### Selection of crystals of space group I4/m that contain nitrogen by maximum zone-centre phonon frequency without LO shift

Question: which of 8 crystals of space group I4/m that contain nitrogen has a maximum zone-centre phonon frequency without LO shift of 674 cm⁻¹, within 3 cm⁻¹? Method: PBEsol in the unnamed plane-wave code, one candidate per run. The bulk moduli of the candidates come from earlier calculations. They are as follows.

| candidate | bulk modulus (GPa) |
|---|---|
| Nb5CN4 | 326.2 |
| HfTi4N4 | 248.7 |
| LuSc4N5 | 206.0 |
| ZrTi4N5 | 287.0 |
| Sc4AlN5 | 217.7 |
| Sc4InN5 | 205.0 |
| YSc4N5 | 200.0 |
| Sc4GaN5 | 211.5 |

Earlier results for crystals of space group I4/m that contain nitrogen show that a higher bulk modulus mostly goes with a higher maximum zone-centre phonon frequency without LO shift. This guides the choice of candidates. The first candidate is ZrTi4N5. Its maximum zone-centre phonon frequency without LO shift comes out at 637 cm⁻¹. The result is below the target. The next candidate should have a higher bulk modulus. Nb5CN4, at 326.2 GPa, gives 676 cm⁻¹. The crystal meets the target. No further candidates are needed.